## Search over thickness of a film with (001) faces for a target minimum direct gap of Ga2O3 (C2/m)

This search looks for the thickness of a film with (001) faces at which Ga2O3 (C2/m) reaches a minimum direct gap of 0.925 eV, within 0.010 eV. I ran the calculations with PBE in VASP. Calculations can be carried out at 5.7, 11.4, 17.1 and 22.9 Å and at no other setting.

I started at 17.1 Å and obtained 0.956 eV. With the value too high and only one run done, I chose 22.9 Å as a probe. It gave 0.927 eV. The result lies within the tolerance of the target, so no further runs are needed.